This record addresses the following question: which of 9 crystals of the Cu3Au type has a Fermi velocity of 2.2 ×10⁵ m/s, within 0.1 ×10⁵ m/s? The Fermi velocity is calculated for one candidate at a time with LDA in GPAW. The crystal structures were relaxed beforehand with PBE. The candidates and their known mean atomic mass are as follows.

| candidate | mean atomic mass (u) |
|---|---|
| Fe3Ge | 60 |
| FePt3 | 160 |
| MnPt3 | 160 |
| ScPt3 | 158 |
| NbCo3 | 67 |
| NbRu3 | 99 |
| MnPd3 | 94 |
| NbRh3 | 100 |
| NbIr3 | 167 |

The choice of candidate is guided by earlier results for crystals of the Cu3Au type: where the mean atomic mass is higher, the Fermi velocity is mostly higher as well.

The search starts with MnPd3, which gives 3.0 ×10⁵ m/s. The value is above the target. Next comes a crystal with a lower mean atomic mass: NbCo3, at 67 u. Its result is 2.5 ×10⁵ m/s. As the result exceeds the target, the next candidate should have a lower mean atomic mass. Fe3Ge, with 60 u, yields 2.2 ×10⁵ m/s. This value lies within the tolerance, which identifies the crystal sought. The search stops after three runs.